### Matching a wanted volume per atom within crystals that contain cobalt

Here 10 crystals that contain cobalt are checked one at a time for a volume per atom of 12.5 Å³, to within 0.1 Å³, using PET-OMat-S in UPET.

The candidates and their known mean atomic mass are as follows.

```
candidate          mean atomic mass (u)
CoCu (Cm)                         61.24
Co5CuPt2 (P3m1)                   93.55
CoPtIr2Si4 (Pm)                   93.85
GaFe2Co (P4/mmm)                  60.09
Co2Pt4Ge3 (Amm2)                 124.01
TiTaAl3Co (Amm2)                  61.45
TiTaAl4Co6 (Pmm2)                 57.53
Co3RuN (C2)                       58.38
CoPtSi2 (P2_1)                    77.55
Cd2CoTeO6 (Fm-3m)                 50.73
```

For crystals that contain cobalt, the mean atomic mass and the volume per atom have mostly risen together in earlier results. So we pick candidates with that in mind. The first candidate is TiTaAl3Co. Its volume per atom comes out at 15.0 Å³. Since the result is too high, we turn to Cd2CoTeO6, which has a lower mean atomic mass (50.73 u). It gives 12.3 Å³. By a linear estimate, the target needs a mean atomic mass of about 51.52 u. Among the remaining crystals, TiTaAl4Co6 is closest at 57.53 u. Its result is 12.5 Å³. Found it after three runs. The search ends.